I wanted to find the share of Hf replaced by Y at which the lattice parameter b of HfO2 (Pca2_1) reaches 5.1999 Å, within 0.0070 Å, using BEEF-vdW calculations in VASP 6.6.1. Only the settings 0, 6.25, 12.5 and 25 % are open to me for calculations.

The first run, at 12.5 %, gave 5.1291 Å. The value is below the target. To find the direction, I tried 25 %, which gave 5.1986 Å. The result lies within the tolerance of the target, so no further runs are needed.